Calculations with PET-OMAD-S in UPET 0.3.1 are used to determine the pressure at which the lattice parameter c of Hf2Ti3SiCN3 (Imm2) equals 17.4644 Å, within 0.0500 Å. Runs can be performed at 0, 1.5, 3, 4.5 and 6 GPa, and at no other setting.

Starting at 0 GPa, the calculation returns 18.4756 Å. It is known that pressure usually shortens the lattice parameters. As the value was too high, the search moved to 3 GPa, and the result was 17.9879 Å. A straight line through the last two runs reaches the target at about 6.2 GPa. The nearest available setting is 6 GPa, which gives 17.4343 Å. This lies within the tolerance of the target value, and the search ends here.